Which of these 11 crystals that contain palladium reaches a volume per atom of 11.2 Å³, to within 0.3 Å³? Candidates were calculated one by one, PBEsol in VASP 6.6.1. The table lists the candidates and their mean atomic mass, which is known in advance.

| candidate | structure | mean atomic mass (u) |
|---|---|---|
| CdAuPdPt | P2/m | 153 |
| PdPtRuSi3 | P4mm | 81 |
| CoNi12PdPt2 | Fmm2 | 79 |
| PdS | NiAs type | 69 |
| Hf2Pd | I4/mmm | 154 |
| Au3Pd2Si3Bi2 | P2/m | 131 |
| Zn2Cu3Pd | P-3m1 | 71 |
| AgAu4Pd | P-6m2 | 167 |
| In2Ni2Pd | P3m1 | 91 |
| Fe8Co4Ni3Pd | Pmm2 | 60 |
| LaCdPd | P-62m | 119 |

Earlier results for crystals that contain palladium show that those with a higher mean atomic mass mostly have a larger volume per atom. That guides the choice here.

The first run, for Hf2Pd, gives 18.7 Å³.

That is above target. Next is Zn2Cu3Pd, with a lower mean atomic mass of 71 u. Result: 12.6 Å³.

The result is too high. Fe8Co4Ni3Pd, whose mean atomic mass is 60 u and so lower, gives 11.1 Å³.

This crystal meets the target within the tolerance. Total: three runs.